**Finding the biaxial strain in the (010) plane that gives RuWO5 (Amm2) a chosen mean nearest-neighbour distance**

I want to find the biaxial strain in the (010) plane at which RuWO5 (Amm2) has a mean nearest-neighbour distance of 1.887 Å, within 0.001 Å. For this I use r2SCAN in VASP. I can only run the calculation at 0, +0.75, +1.5 and +2.25 %, so I will restrict the search to these settings.

I begin at 0 %, which gives 1.880 Å. The current result is too low. I use the fact that stretching a crystal usually moves its atoms apart, so +1.5 % is the natural next step. It gives 1.893 Å. A linear estimate based on the last two runs points to about +0.81 %. At +0.75 %, the nearest available setting, the result is 1.887 Å. That meets the target 1.887 Å within the tolerance, and I stop.